## Finding the pressure that gives MnGeO3 (R-3) a chosen band gap

The pressure is varied until the band gap of MnGeO3 (R-3), calculated with HSE06 in VASP, lies within 0.020 eV of 3.916 eV. Relaxation of the structures was done separately, with r2SCAN. The choice is limited to 0, 5, 10, 15 and 20 GPa, since runs are possible only there.

At 10 GPa, the first run gives 3.757 eV. The result lies below the target, and one run cannot tell which way to move. Trying 15 GPa gives 3.838 eV. A straight line through the last two runs reaches the target at about 19.8 GPa. The nearest available setting, 20 GPa, gives 3.918 eV. That lies close enough to the target of 3.916 eV, and the search stops here.